Calculations with r2SCAN+D3(BJ) in VASP are used to search 11 films that contain aluminium for one with an ionisation energy of 5.653 eV, within 0.030 eV. Only one candidate is calculated at a time. The crystal structures had been relaxed with PBE before these calculations were made. Earlier calculations provide the band gap for every candidate, as given in the following table.

```
candidate         crystal structure    film  band gap (eV)
AlInSbP(11-20)                 P3m1   4.3 Å           1.78
Al2CS(11-20)                    R3m  10.4 Å           1.23
Al2AsP(11-20)                  P3m1   7.9 Å           2.13
AlCuS2(110)                   I-42d   7.5 Å           2.03
AlGaInAs3(11-20)               P3m1   8.3 Å           1.48
Al2Ga3P5(11-20)                 R3m   5.8 Å           0.77
AlIn2AsP2(11-20)               P3m1   6.2 Å           0.91
Al2O3(0001)                    R-3c  17.5 Å           5.58
AlAs(10-10)                wurtzite   7.0 Å           1.91
AlGa4Sb5(11-20)                 R3m   4.4 Å           1.24
AlBSbAs(11-20)                  R3m   3.9 Å           1.54
```

Earlier results for films that contain aluminium show that those with a larger band gap mostly have a higher ionisation energy. This is used to guide the choice of the next candidate.

The first candidate chosen is AlIn2AsP2(11-20). Its ionisation energy is calculated as 5.529 eV.

This is too low, so a crystal with a larger band gap is taken next: Al2CS(11-20), whose band gap is 1.23 eV. It gives 4.901 eV.

The result for Al2CS(11-20) has moved away from the target, contrary to the rule of thumb, so the band gap is evidently not all that matters. The search is nevertheless continued. Since the result falls short of the target, the next candidate should have a larger band gap. Al2AsP(11-20) is chosen (2.13 eV), and 5.945 eV is obtained.

From a linear estimate based on the last two results, the target should be met at a band gap near 1.88 eV. The closest candidate left is AlAs(10-10), with 1.91 eV, for which 5.662 eV is obtained.

The search is concluded here, as this crystal gives the required value.